On the pressure required for a given volume per atom of Ba2NbBiO6 (P4/mmm)

To find the pressure at which Ba2NbBiO6 (P4/mmm) has a volume per atom of 15.34 Å³ (within 0.03 Å³), I ran a series of PET-OMAD-S calculations in UPET. Runs are possible at 0, 2, 4 and 6 GPa and at no other settings.

At 6 GPa, the calculation gives 14.88 Å³. Because pressure lowers the volume per atom, and the current value is too low, the appropriate next step is 4 GPa. The run there gives 15.10 Å³. Drawing a straight line through the two most recent points puts the target near 1.8 GPa, so the next run is at 2 GPa, the closest setting available, and it yields 15.33 Å³. That is close enough to the target of 15.34 Å³, and the search concludes after three runs.

The table that follows lists each of the runs described above, in the order in which they were carried out.

| pressure (GPa) | volume per atom (Å³) |
|---|---|
| 6 | 14.88 |
| 4 | 15.10 |
| 2 | 15.33 |